Which of 10 crystals that contain indium has a minimum direct gap of 1.0 eV, within 0.1 eV? The minimum direct gap is calculated with MVS in VASP, one candidate at a time. Structures: relaxed with r2SCAN before these calculations. The mean atomic mass, already known, is listed for each candidate:

```
candidate	mean atomic mass (u)
AlInO3 (R3c)	38.0
Be2InCuS4 (I-42m)	40.6
Al2GaIn2N5 (R3m)	42.3
ScInN2 (I4_1/amd)	46.9
AlInP2 (Pmn2_1)	50.9
In5Sb3As2 (Imm2)	108.9
LuInN2 (I4_1/amd)	79.5
ZnInAsSe (R3m)	83.5
GaInAg2S4 (I-42m)	66.1
Al2GaIn2Sb5 (R3m)	96.2
```

In earlier results for crystals that contain indium, mean atomic masses and minimum direct gaps mostly move in opposite directions, a higher mean atomic mass going with a smaller minimum direct gap. This guides the choice.

First: ScInN2, giving 2.5 eV.

The result is too high. ZnInAsSe, with the higher mean atomic mass of 83.5 u, follows and gives 1.5 eV.

A linear estimate places the target near a mean atomic mass of 101.8 u. Of the remaining candidates, Al2GaIn2Sb5 (96.2 u) is closest and yields 1.2 eV.

By a straight line through the last two results, the target lies at a mean atomic mass of about 104.7 u, so In5Sb3As2 (108.9 u) is next: 1.0 eV.

So this crystal is the one sought.